Calculations with GFN1-xTB in tblite 0.8.0 are used to find out at which biaxial strain in the (001) plane the density of Si2Ge3Sn (I-4m2) equals 4.40 g/cm³, to within 0.01 g/cm³. Only the settings -1.5, -0.75, 0, +0.75 and +1.5 % can be computed.

The first run, at 0 %, gives 4.43 g/cm³. A result that is too high can be corrected with a known relation, namely that stretching a crystal usually lowers its density. Following it, the search continues at +1.5 %, which gives 4.38 g/cm³.

From the last two runs, a linear estimate puts the target at about +0.90 %. The run is made at +0.75 %, the nearest available setting, and gives 4.40 g/cm³. The search is complete after three runs, because this value is within the tolerance.